Question: which of 10 crystals that contain selenium has a band gap of 0.855 eV, within 0.030 eV? Band gap was calculated one candidate at a time with revPBE in FLEUR. The input structures are rev-vdW-DF2-relaxed. For guidance, the known mean atomic mass of every candidate is listed below.

| candidate | structure | mean atomic mass (u) |
|---|---|---|
| Hf3Se2S4 | P3m1 | 91.29 |
| ZrSnSe4 | P-3m1 | 87.64 |
| ZrPtSe4 | P-3m1 | 100.36 |
| Hf2TeSeS2 | P3m1 | 104.61 |
| Pb2TeSe | P4/mmm | 155.24 |
| W2SeS3 | P-3m1 | 90.47 |
| Sn3Se2S4 | P3m1 | 71.37 |
| SnSe | rock salt | 98.84 |
| ZrWSe4 | P2/m | 98.49 |
| Sn2TeSe | P4/mmm | 111.00 |

In crystals that contain selenium, the mean atomic mass and band gap have mostly moved in opposite directions in earlier results: a higher mean atomic mass, a smaller band gap. That is used to pick the next candidate.

I started with Hf3Se2S4. Result: 0.564 eV. Below target, so the next candidate has a lower mean atomic mass: Sn3Se2S4 at 71.37 u. It gives 0.838 eV. That is close enough to 0.855 eV to be within the tolerance, so this crystal is the one sought.